### A target mean nearest-neighbour distance among crystals that contain oxygen

Which of 12 crystals that contain oxygen has a mean nearest-neighbour distance of 1.865 Å, within 0.030 Å? We calculated the mean nearest-neighbour distance for one candidate at a time with PET-OMat-S+D3(BJ) in UPET.

For all candidates the mean atomic mass is already available:

```
candidate   structure  mean atomic mass (u)
AlH3O3         P2_1/c                 11.14
Li2TiO3          C2/c                 18.29
BaZr2PbO6        Pmm2                 62.30
HfSiCO6            P1                 34.95
Zr3HfO8          Amm2                 48.35
Ta3VO10            Pm                 53.84
Ca2TiMn2O8       C2/m                 28.15
Lu2AlGaO6          Cm                 54.26
KSrHfBiO6       F-43m                 61.02
BiIO           P4/nmm                117.29
LaAsO4       I4_1/amd                 46.30
Ga3NO3           R-3m                 38.74
```

Going by earlier results for crystals that contain oxygen, candidates with a higher mean atomic mass should mostly have a larger mean nearest-neighbour distance, so the choice is made on that basis. We began with Zr3HfO8, which gives 2.071 Å. Too high. A lower mean atomic mass should help, so HfSiCO6 (34.95 u) comes next, giving 1.528 Å. Linearly, the target should lie at a mean atomic mass of about 43.27 u. The nearest remaining crystal is LaAsO4 (46.30 u), which gives 1.839 Å. That identifies the crystal sought, and no further candidates are needed.